This search uses r2SCAN in VASP 6.6.1 to find the pressure at which Ti2PdPtSi4 (Pm) reaches a density of 7.292 g/cm³ within 0.020 g/cm³. Runs were not possible at arbitrary settings. We could use 0, 2.5, 5, 7.5 and 10 GPa and no others.

The first run, at 0 GPa, gives 7.178 g/cm³. The result so far is too low. Since pressure raises the density, the next setting should lie on the side that corrects this, so we ran 5 GPa, which gave 7.410 g/cm³.

Assuming the result changes linearly through the last two runs, the target lies at about 2.5 GPa. Using the nearest possible setting, 2.5 GPa, we obtain 7.298 g/cm³. That is close enough to the target of 7.292 g/cm³, and no further runs were needed. In total the search took three runs.